This section follows a search among 11 crystals that contain niobium for a density of 1.9 g/cm³, within 0.2 g/cm³, in which the candidates are calculated one at a time with PET-OMAD-S in UPET 0.3.1. For guidance we have the mean atomic mass of each candidate, which is known in advance and given in the following table.

| candidate | structure | mean atomic mass (u) |
|---|---|---|
| Li3NbS4 | P-43m | 30.25 |
| NbWSi4 | Cmmm | 64.85 |
| HfTiNbN3 | Imm2 | 60.21 |
| ZrTaNb4N6 | P3m1 | 60.65 |
| ZrTi2NbSi8 | Pm | 42.05 |
| ZrHfNb2O8 | P2/m | 48.63 |
| NbMoB4 | Immm | 38.68 |
| HfTaNb2C2 | P3m1 | 94.88 |
| NbSi3Ge2C2 | Cmm2 | 43.31 |
| YNbO4 | I4_1/a | 40.97 |
| NbAg | Pmma | 100.39 |

Previous calculations on crystals that contain niobium indicate that the density is mostly higher where the mean atomic mass is higher. This relation, limited to crystals that contain niobium, is used to choose the next candidate.

Taking YNbO4 as the first candidate, we obtain a density of 5.6 g/cm³. This is too high, so a crystal with a lower mean atomic mass comes next: Li3NbS4, whose mean atomic mass is 30.25 u. It gives 1.8 g/cm³. That agrees with 1.9 g/cm³ within the tolerance, so this crystal is the one we were looking for.